**Finding a crystal with a chosen degree of spin polarisation near the Fermi level among crystals that contain tin**

This search covers 9 crystals that contain tin. The goal is a degree of spin polarisation near the Fermi level of 60.46 %, within 2.00 %. Candidates are calculated one at a time with LDA in GPAW. Structure relaxation was done separately, with PBE+D3(BJ).

The mean atomic mass is already known for each candidate. The table lists it.

| candidate | structure | mean atomic mass (u) |
|---|---|---|
| VSnSe4 | P2/m | 81 |
| VSnTe4 | P3m1 | 113 |
| VSnSe2S2 | C2/m | 65 |
| VSn2Se3S3 | P3m1 | 69 |
| VSnSe4 | C2/m | 81 |
| VSnSe2S2 | P3m1 | 65 |
| VSn2Se4S2 | Cm | 74 |
| TaVSnS6 | P312 | 60 |
| VSnSeS3 | P3m1 | 57 |

For crystals that contain tin, earlier results link two properties. A higher mean atomic mass mostly comes with a lower degree of spin polarisation near the Fermi level. We pick candidates with this in mind. The first candidate is VSnTe4. Its degree of spin polarisation near the Fermi level comes out as 53.91 %. The last result is too low. We therefore try VSnSe4 (P2/m), whose mean atomic mass of 81 u is lower. This gives 17.68 %. The value for VSnSe4 (P2/m) is further from the target than before. The mean atomic mass alone does not decide the outcome. We keep searching. We are below the target. Next is VSnSeS3, with a lower mean atomic mass of 57 u. Its result is 74.44 %. The last result is too high. We therefore try VSn2Se3S3, whose mean atomic mass of 69 u is higher. This gives 61.47 %. The result is close enough to the target. This crystal is the answer.